## Finding the pressure that gives WMo (R-3m) a target lattice parameter a

This workflow looks for the pressure that brings the lattice parameter a of WMo (R-3m) to 2.971 Å, with a tolerance of 0.002 Å. The calculations use PBE in VASP. The set of settings for which runs can be carried out is fixed to 0, 3, 6 and 12 GPa.

Starting at 0 GPa, the calculation returns 2.996 Å.
Because pressure usually shortens the lattice parameters, and the value so far is too high, the workflow moves to 3 GPa. This run gives 2.983 Å.
The last two results define a straight line that reaches the target at about 5.8 GPa. Since the closest setting available is 6 GPa, the next run uses it and gives 2.971 Å.
That is close enough to the target of 2.971 Å, and the search stops after three runs.